Which of the crystals that contain hafnium has the effective hole mass we want

We search 15 crystals that contain hafnium for an effective hole mass of 0.97 mₑ, within 0.05 mₑ, calculating one candidate at a time with vdW-DF-cx in SIESTA. From earlier calculations we already have the minimum direct gap of each candidate, and we put them in a table.

| candidate | structure | minimum direct gap (eV) |
|---|---|---|
| Hf3TiO8 | I-42m | 3.5 |
| HfTi3N4Cl4 | Cmm2 | 0.8 |
| HfBN2Cl | I-4m2 | 3.1 |
| LiHfAlPd | F-43m | 1.2 |
| CaHfN2 | P4/nmm | 1.7 |
| HfSiC2 | P6_3mc | 1.0 |
| ZrHfPb2O6 | I4mm | 2.6 |
| HfPbN2 | P4/nmm | 0.7 |
| HfNiGe | half-Heusler | 1.3 |
| HfSiO4 | Cmmm | 1.8 |
| HfPtSi | half-Heusler | 2.1 |
| Hf3Se2S4 | P3m1 | 1.3 |
| Rb2Hf2Au2PN3 | Fmm2 | 0.9 |
| Li2HfWO6 | R3 | 3.1 |
| HfNiSi | half-Heusler | 1.1 |

Here the minimum direct gap helps us. For crystals that contain hafnium, earlier results show that a larger minimum direct gap mostly means a larger effective hole mass, so we pick candidates accordingly.

Our first calculation, for Hf3Se2S4, gives an effective hole mass of 0.30 mₑ. Too low. We move to a larger minimum direct gap and take HfPtSi, whose minimum direct gap is 2.1 eV. It gives 0.45 mₑ. That is too low, so we pick a crystal with a larger minimum direct gap: HfBN2Cl, at 3.1 eV, which gives 0.95 mₑ. That matches what we want, so this crystal is our answer.